We look for a crystal among 11 crystals that contain cadmium whose density is 4.60 g/cm³, to within 0.10 g/cm³. Each candidate is calculated in turn, using LAK in VASP 6.6.1.

Each candidate's mean atomic mass is already known. The table below shows these values.

```json
[
  {"candidate": "Mg3Cd3Se4S2", "structure": "Cm", "mean atomic mass (u)": 65.8},
  {"candidate": "Sr4MgCdSi4O14", "structure": "P-4", "mean atomic mass (u)": 34.3},
  {"candidate": "Ti2CdN2", "structure": "P4mm", "mean atomic mass (u)": 47.2},
  {"candidate": "CsCdBr3", "structure": "cubic perovskite", "mean atomic mass (u)": 97.0},
  {"candidate": "CdHg4Te5", "structure": "I-4m2", "mean atomic mass (u)": 155.3},
  {"candidate": "CdTe", "structure": "rock salt", "mean atomic mass (u)": 120.0},
  {"candidate": "CsCdBrCl2", "structure": "P4/mmm", "mean atomic mass (u)": 79.2},
  {"candidate": "NaCdCl3", "structure": "cubic perovskite", "mean atomic mass (u)": 48.4},
  {"candidate": "CdPbSeS", "structure": "Pmm2", "mean atomic mass (u)": 107.7},
  {"candidate": "Mg3CdSeS3", "structure": "Amm2", "mean atomic mass (u)": 45.1},
  {"candidate": "Cs2Cd2Br3Cl3", "structure": "R-3m", "mean atomic mass (u)": 83.7}
]
```

For crystals that contain cadmium, earlier results link the mean atomic mass and the density. Where the mean atomic mass is higher, the density is mostly higher. This guides the selection.

We start with Cs2Cd2Br3Cl3. The calculation gives 4.29 g/cm³. The result falls short of the target. So we choose CsCdBr3, whose mean atomic mass is higher at 97.0 u. Its result is 4.59 g/cm³. This is the crystal that was looked for. No further candidates need to be checked.